### A search among sulfur-doped crystals that contain chlorine for a crystal with a given maximum gap near the Fermi level

Among 8 sulfur-doped crystals that contain chlorine, we seek one whose maximum gap near the Fermi level equals 2.31 eV within 0.08 eV. The maximum gap near the Fermi level is computed with PBE in the unnamed plane-wave code, for a single candidate per run. Earlier calculations already give the distance to the site's neighbours for every candidate. These values are collected in the following table.

| candidate | crystal structure | defect | mean distance to neighbours (Å) |
|---|---|---|---|
| LaClO | P4/nmm | S-doped, cell of 48 atoms | 3.4905 |
| BaSrCa2N2Cl2 | R3m | S-doped, cell of 32 atoms | 2.9453 |
| ScCl3 | – | S-doped, sheet, cell of 32 atoms | 2.5648 |
| Pb2BrClF2 | P4mm | S-doped, cell of 24 atoms | 3.1358 |
| Cs2BrCl | R-3m | S-doped, cell of 28 atoms | 3.6328 |
| Cs2PtCl6 | Fm-3m | S-doped, cell of 36 atoms | 2.2821 |
| NaLiBrCl | R3m | S-doped, −1.5% biaxial strain in the (0001) plane, cell of 28 atoms | 2.7336 |
| KCl | rock salt | S-doped, cell of 32 atoms | 3.2371 |

To guide the choice, we rely on a trend seen in earlier results for sulfur-doped crystals that contain chlorine: where the distance to the site's neighbours is larger, the maximum gap near the Fermi level is mostly larger as well.

We start with S-doped NaLiBrCl and obtain a maximum gap near the Fermi level of 3.87 eV. We are above the target and go to a smaller distance to the site's neighbours: the calculation for S-doped Cs2PtCl6, with a distance to the site's neighbours of 2.2821 Å, yields 0.93 eV. The last two results, on a straight line, point to a distance to the site's neighbours of roughly 2.4940 Å. Among those left, S-doped ScCl3 is closest (2.5648 Å). Result: 2.32 eV. This crystal is therefore the one we were looking for, and the search ends after three runs.